Step by step: screening crystals that contain aluminium for their bulk modulus

Our question: among 11 crystals that contain aluminium, which one has a bulk modulus of 209.98 GPa, to within 6.00 GPa? Each candidate is calculated separately with SevenNet-0 in SevenNet.

Here is the volume per atom for each candidate, as found in earlier calculations.

| candidate | structure | volume per atom (Å³) |
|---|---|---|
| SrLaTiAlO6 | F-43m | 11.6 |
| Y2Al2SiGe | Amm2 | 20.2 |
| AlGaInP3 | Imm2 | 22.5 |
| TiAlCu | half-Heusler | 16.3 |
| Al8Cu3Rh | C2 | 15.0 |
| Al3BAs2P2 | Pm | 19.4 |
| YAlIn2N4 | P3m1 | 15.4 |
| ScAl3O6 | R-3 | 9.5 |
| Zn2Al5 | C2/m | 16.2 |
| Sc3Al2InN6 | Cm | 10.8 |
| TaMnAlRu | F-43m | 14.2 |

Among crystals that contain aluminium, earlier results show that the bulk modulus is mostly lower when the volume per atom is larger. This guides our choice of candidate.

To begin, we take AlGaInP3, which gives 72.45 GPa. Since the value falls short, we look for a smaller volume per atom. TaMnAlRu has 14.2 Å³, and its result is 197.38 GPa. Too low. The next candidate should have a smaller volume per atom, so we take SrLaTiAlO6, at 11.6 Å³, and get 177.83 GPa. Against our expectation, SrLaTiAlO6 gives a result further from the target. Clearly more than the volume per atom matters here, and we carry on. We are below the target, so we go to ScAl3O6, whose volume per atom of 9.5 Å³ is smaller. This gives 210.11 GPa. This lies within the tolerance, so the search ends with this crystal.